Finding a set mean nearest-neighbour distance among crystals of two elements

Question: which of 10 crystals of two elements has a mean nearest-neighbour distance of 2.3418 Å, within 0.0300 Å? The mean nearest-neighbour distance is calculated with PBEsol in SIESTA, one candidate at a time.

The mean atomic mass of each candidate is already known:

```
candidate    structure  mean atomic mass (u)
TlPb              R-3m                205.79
WSi2            P6_222                 80.00
InCu3       Cu3Au type                 76.36
CaNi5           P6/mmm                 55.59
LiBr         CsCl type                 43.42
SnBi3             R-3m                186.41
GaTe         rock salt                 98.66
FePt         CsCl type                125.46
VP            P6_3/mmc                 40.96
AsTe       zinc blende                101.26
```

Earlier results for crystals of two elements show that a higher mean atomic mass mostly goes with a larger mean nearest-neighbour distance. This guides the choice. Starting with FePt gives a mean nearest-neighbour distance of 2.6168 Å. This is too high. The next candidate is WSi2, whose mean atomic mass is lower, at 80.00 u. It gives 2.5658 Å. Too high, so the search moves to a lower mean atomic mass. VP has 40.96 u and gives 2.3572 Å. This crystal meets the target. Done.